Matching a wanted formation energy among crystals of four elements

There are 9 crystals of four elements to choose from. We want one with a formation energy of −0.477 eV/atom, give or take 0.100 eV/atom. Each candidate is calculated in turn with PBEsol in GPAW 26.7.0. Past calculations have worked out the mean nearest-neighbour distance for each of these crystals. The table below collects them.

| candidate | mean nearest-neighbour distance (Å) |
|---|---|
| Ga2In2SbAs3 (Pmm2) | 2.55 |
| Al2GaInP4 (P-42m) | 2.40 |
| ZrNbNO3 (P2_1) | 2.01 |
| KIn2AsC (P4mm) | 2.50 |
| BaSrZr2O6 (Amm2) | 2.21 |
| NiAgPdSn (P4/nmm) | 2.67 |
| Ti4PdPt3Si4 (P-43m) | 2.52 |
| AgBiPI (R3m) | 2.80 |
| Ti4W3MoSi8 (Pm) | 2.49 |

Among crystals of four elements, a larger mean nearest-neighbour distance mostly goes with a higher formation energy, according to earlier results. The search uses this to pick the next candidate.

The first candidate is KIn2AsC. Its formation energy comes out at 0.452 eV/atom.

To bring the value down, we need a smaller mean nearest-neighbour distance. BaSrZr2O6 has 2.21 Å and gives −3.363 eV/atom.

Draw a straight line through the last two points. It reaches the target at a mean nearest-neighbour distance of roughly 2.43 Å. Al2GaInP4, at 2.40 Å, is the closest match left. It gives −0.429 eV/atom.

That matches the target of −0.477 eV/atom. The search ends here, after three runs.